### Searching single layers that contain iodine for a target in-plane Young's modulus

Among 9 single layers that contain iodine, which one comes to an in-plane Young's modulus of 55.4 N/m, within 0.9 N/m? To find out, MACE-MPA-0 calculations are run in MACE, one crystal at a time.

From previous calculations, the mean nearest-neighbour distances of the candidates are:

| candidate | mean nearest-neighbour distance (Å) |
|---|---|
| Ba3SrI4F4 | 2.9239 |
| SrIF | 2.8425 |
| BaSrI2F2 | 2.8859 |
| FeI2 | 2.8541 |
| InBiPI | 2.9162 |
| BaIF | 3.0268 |
| CrGaS2I2 | 2.5391 |
| ZnI2 | 2.8764 |
| BaSr3I4F4 | 2.8574 |

To choose among the candidates, we use what earlier results show for single layers that contain iodine: a larger mean nearest-neighbour distance mostly comes with a lower in-plane Young's modulus.

The search begins with BaSrI2F2, whose in-plane Young's modulus is 34.1 N/m. Below the target. Next is CrGaS2I2, with a mean nearest-neighbour distance of 2.5391 Å, which is smaller. The calculation gives 55.8 N/m. That matches the target 55.4 N/m within the tolerance, and the search ends after two runs.